This record asks which of 10 crystals of 5 elements has a band gap of 0.591 eV, to within 0.100 eV. The band gap is calculated for one candidate at a time with r2SCAN in GPAW 26.7.0. Geometry relaxation was done separately with PBEsol, and the resulting structures were used as they stood. Known values of mean atomic mass for all candidates:

| candidate | mean atomic mass (u) |
|---|---|
| Mg2Ag4Ge2Te5S3 (P1) | 85 |
| Al2GaInSb2As2 (Pm) | 79 |
| ZrHfSiGeS2 (Pmm2) | 72 |
| BaSrZrTiO6 (F-43m) | 46 |
| Ba2SrCdSiGe4 (Cm) | 88 |
| AlGaIn2Sb2As2 (Pmm2) | 90 |
| Zn3Be3TeSe3S2 (P31m) | 54 |
| BaSr2TiMoO8 (R3m) | 45 |
| Al2Ga2In4Sb3As5 (Amm2) | 87 |
| BaZrHfPbO6 (Pmm2) | 71 |

Among crystals of 5 elements, a higher mean atomic mass has mostly gone with a smaller band gap in earlier results. The search used this as a guide.

1. Starting with AlGaIn2Sb2As2, the calculated band gap is 0.247 eV.
2. To bring the value up, a candidate with a lower mean atomic mass is needed. Al2Ga2In4Sb3As5, whose mean atomic mass is 87 u, gives 0.284 eV.
3. As the result falls short of the target, the next candidate has a lower mean atomic mass. Mg2Ag4Ge2Te5S3 (85 u) yields 0.643 eV.

That matches 0.591 eV closely enough, so the search stops after three runs.